Question: which share of O replaced by Se gives LuVO4 (I4_1/a) a distance to the site's neighbours of 2.4557 Å, to within 0.0300 Å? Runs with SevenNet at the SevenNet-l3i5 level settle it. The calculations are limited to 0, 3.12, 6.25 and 12.5 %.

A first calculation at 0 % yields 1.7593 Å. With the first run at an extreme setting and its value too low, the search can only continue to one side. 6.25 % gives 2.3771 Å.

The step helped but fell short. A run further on, at 12.5 %, gives 2.4616 Å. This lies close enough to the target of 2.4557 Å, and the search is complete after three runs.